## Finding the pressure that gives CaO (rock salt) a wanted lattice parameter a

Question: at what pressure is the lattice parameter a of CaO (rock salt) equal to 4.6709 Å, within 0.0090 Å? Method: r2SCAN calculations with VASP 6.6.1. Only the settings 0, 5, 10, 15 and 20 GPa are available for runs.

The search begins at 0 GPa, which gives 4.8060 Å. Because pressure usually shortens the lattice parameters, a value that is too high points to 5 GPa. That run gives 4.7429 Å. From the last two runs, a linear estimate puts the target at about 10.7 GPa. At 10 GPa, the nearest available setting, the result is 4.6896 Å. The result moved toward the target but did not reach it. Going further, to 15 GPa, gives 4.6434 Å. The target 4.6709 Å falls between the results of the neighbouring settings 10 GPa and 15 GPa. Both are outside the tolerance, so no setting succeeds. The nearest is 10 GPa with 4.6896 Å, and a line through both results crosses the target at roughly 12.0 GPa.

Here are all the runs from this text, in the order they were carried out.

| pressure (GPa) | a (Å) |
|---|---|
| 0 | 4.8060 |
| 5 | 4.7429 |
| 10 | 4.6896 |
| 15 | 4.6434 |